This memo tracks a search: for In (I4/mmm), what share of In replaced by Ga brings the volume per atom to 25.9 Å³ within 0.4 Å³? Each run uses r2SCAN+D3(BJ) in the unnamed plane-wave code. The settings available for runs are 0, 37.5, 50, 87.5 and 100 %, and only those.

Our first run is at 87.5 %. It comes out at 18.6 Å³. This falls short of the target, but from one run the direction is unclear. A run at 50 % gives 21.7 Å³. Still short of the target after a step in the right direction, we continue to 0 %, which gives 25.6 Å³. Good enough: it is inside the tolerance band around 25.9 Å³, so no further runs are needed.